For Li2TaNbO6 (R3), the strain along [11-20] under uniaxial stress is varied until the band gap reaches 3.472 eV within 0.005 eV. Each run is a PBEsol calculation in Quantum ESPRESSO. At present, the runs are limited to -4.5, -3, -1.5 and 0 %.

The search opens with a run at 0 %, which gives 3.502 eV. Starting from an end of the range produced a value that was too high, so all remaining candidates lie on one side. Next in line is −1.5 %, with a result of 3.471 eV.

That result is close enough to 3.472 eV, and the search stops after two runs. The value of 3.472 eV itself would fall at about −1.45 %, by interpolation between the runs.